This report covers a search for the share of Hg replaced by Zn that gives HgS (zinc blende) a density of 5.0 g/cm³ within 0.2 g/cm³, based on PET-OMat-S calculations in UPET. Calculations are restricted to the settings 0, 25, 50, 75 and 100 %.

The initial calculation is made at 0 % and returns 7.2 g/cm³. Setting 50 % was chosen next. The first run, at the end of the available range, had given a value above the target, which leaves only settings on one side. The run with 50 % gives 5.9 g/cm³.

A straight line through the two latest points meets the target near 85 %, so 75 % is chosen. Result: 5.0 g/cm³. The search ends here, since the result is close enough to the target. Total: three runs.